Goal: a Debye temperature of 254 K, within 10 K, among 13 crystals that contain antimony. Candidates are run singly with MACE-MPA-0 in MACE 0.3.16.

Candidates and their mean atomic mass, known beforehand:

```
candidate      structure  mean atomic mass (u)
GaIn2B2Sb5          Imm2                  93.0
MnSb4               C2/m                 108.4
Ga3SbAs2            P3m1                  80.1
BaTiNi2Sb2           R3m                  91.0
K2TaSbO6           Fm-3m                  47.7
GaIn2BiSb2          Imm2                 125.3
B3SbAsP             P3m1                  43.3
Al2SbP             P-4m2                  51.7
Al6InSb5P2           R3m                  67.7
TaBi2SbO8           Immm                  70.7
Zn4Bi3Sb           P-6m2                 126.3
Ga2In4Sb2AsP3         Cm                  84.2
Zn4B3SbO10            Cm                  32.0
```

Earlier results for crystals that contain antimony mostly pair a higher mean atomic mass with a lower Debye temperature. The next candidate is chosen on that basis. The search starts with Al6InSb5P2: Debye temperature is 270 K. TaBi2SbO8 follows, chosen for its higher mean atomic mass of 70.7 u. Result: 372 K. The result for TaBi2SbO8 moved away from the target, against the rule of thumb. Mean atomic mass is not the only factor. To bring the value down, GaIn2B2Sb5 (mean atomic mass 93.0 u, so higher) is tried: 209 K. The last two results, joined by a straight line, point to a mean atomic mass of about 86.8 u. Next is Ga2In4Sb2AsP3 (84.2 u): 242 K. A straight line through the last two results puts the target at a mean atomic mass of about 81.0 u. Closest among those left is Ga3SbAs2 (80.1 u), which gives 254 K. With this result inside the tolerance, this crystal is the answer. The search ends.